The goal is a mean nearest-neighbour distance of 2.4372 Å for Fe7Ni (Pmmm), within 0.0010 Å. The setting varied is the biaxial strain in the (100) plane. Calculations use EAM in LAMMPS. Calculations are restricted to the settings -2, -1, 0, +1 and +2 %.

The search starts at -1 %. The result is 2.4422 Å. The value so far is too high. Since stretching a crystal usually moves its atoms apart, the next setting is taken from the side this points to. That setting is -2 %. It gives 2.4365 Å. The result matches the target of 2.4372 Å within the tolerance. No further runs are needed.